### Selecting among films with (10-10) faces by electron affinity

To find which of 9 films with (10-10) faces has an electron affinity of 1.64 eV within 0.06 eV, candidates are calculated singly with PBE+D3 in SIESTA. Before these calculations, all structures had been relaxed with PBEsol. Earlier calculations provide the band gap of all candidates. They are listed here.

| candidate | crystal structure | film | band gap (eV) |
|---|---|---|---|
| GaN(10-10) | – | 14 Å, Ga at the surface | 1.8 |
| GaP(10-10) | wurtzite | 10.0 Å | 1.4 |
| Ga4InN5(10-10) | – | 14 Å, In at the surface | 0.6 |
| SiC(10-10) | wurtzite | 5.3 Å, H-capped | 3.4 |
| AlInO3(10-10) | P6_3/mmc | 8.5 Å | 1.4 |
| AlN(10-10) | wurtzite | 16.2 Å | 2.9 |
| CdTe(10-10) | P3_121 | 9.1 Å | 0.7 |
| Ga4BN5(10-10) | – | 14 Å, B at the surface | 2.0 |
| AlGa4N5(10-10) | – | 14 Å, Al at the surface | 1.8 |

The choice among films with (10-10) faces is guided by earlier results. Within films with (10-10) faces, a larger band gap mostly comes with a smaller electron affinity. A first calculation for AlInO3(10-10) yields 4.29 eV. The result exceeds the target. SiC(10-10), whose band gap is larger at 3.4 eV, follows and gives 1.66 eV. This is the crystal that was looked for, and the search ends.